The task is set for RbCl (rock salt). At which pressure does its band gap come to 5.99 eV, within 0.04 eV? Calculations with r2SCAN in VASP 6.6.1 are used to answer this. Available settings: 0, 1.5, 3, 4.5 and 6 GPa. No other settings can be run.

The starting point is 0 GPa. There, 5.56 eV is found. Too low a value was returned by the first run. That run had been made at an extreme setting. For this reason the remaining candidates all lie on one side, and 1.5 GPa is taken next. The result is 5.80 eV. From a linear estimate, the target is expected near 2.7 GPa. So 3 GPa is used, as the closest setting. The result is 6.00 eV. This is within the tolerance, and the search ends.

The table below lists each run from the text above. The order is that in which the runs were made.

```
pressure (GPa)  band gap (eV)
0                        5.56
1.5                      5.80
3                        6.00
```